Exercise: searching films that contain magnesium for a wanted surface energy

Exercise: which of 12 films that contain magnesium has a surface energy of 0.451 J/m², within 0.050 J/m²? The surface energy is calculated with r2SCAN in VASP, one candidate at a time.

We already know the mean nearest-neighbour distance of every candidate from earlier calculations. The values are as follows.

```json
[
  {"candidate": "MgIr2Si(110)", "crystal structure": "Heusler", "film": "6.3 Å", "mean nearest-neighbour distance (Å)": 2.532},
  {"candidate": "Mg2Cu2SnSb(100)", "crystal structure": "Pmn2_1", "film": "6.5 Å", "mean nearest-neighbour distance (Å)": 2.607},
  {"candidate": "MgZnSeS(11-20)", "crystal structure": "P3m1", "film": "4.0 Å", "mean nearest-neighbour distance (Å)": 2.336},
  {"candidate": "Mg2Cd3Te5(11-20)", "crystal structure": "R3m", "film": "6.9 Å", "mean nearest-neighbour distance (Å)": 2.767},
  {"candidate": "MgCdHgTe3(010)", "crystal structure": "Imm2", "film": "4.6 Å", "mean nearest-neighbour distance (Å)": 2.751},
  {"candidate": "MgAlB4(100)", "crystal structure": "Immm", "film": "6.1 Å", "mean nearest-neighbour distance (Å)": 1.894},
  {"candidate": "MgGeSb2(11-20)", "crystal structure": "P3m1", "film": "4.4 Å", "mean nearest-neighbour distance (Å)": 2.598},
  {"candidate": "MgPbS2(010)", "crystal structure": "Pmmn", "film": "8.5 Å", "mean nearest-neighbour distance (Å)": 2.655},
  {"candidate": "MgZn2CdS4(010)", "crystal structure": "Cm", "film": "7.8 Å", "mean nearest-neighbour distance (Å)": 2.325},
  {"candidate": "Mg2PtSn(0001)", "crystal structure": "P6_3/mmc", "film": "12.6 Å", "mean nearest-neighbour distance (Å)": 2.713},
  {"candidate": "MgF2(001)", "crystal structure": "rutile", "film": "4.5 Å", "mean nearest-neighbour distance (Å)": 1.886},
  {"candidate": "Mg3ZnCd2Te6(010)", "crystal structure": "Cm", "film": "6.8 Å", "mean nearest-neighbour distance (Å)": 2.717}
]
```

To choose, we look at earlier results for films that contain magnesium. There, a lower surface energy mostly goes with a larger mean nearest-neighbour distance.

Start with MgPbS2(010). Its surface energy is 0.268 J/m².

We are too low. A crystal with a smaller mean nearest-neighbour distance should help. MgGeSb2(11-20) has 2.598 Å and gives 0.304 J/m².

By a linear estimate, the target needs a mean nearest-neighbour distance of about 2.365 Å. The nearest crystal left is MgZnSeS(11-20), with 2.336 Å. Its value is 0.425 J/m².

So this is the crystal we wanted. The search took three runs.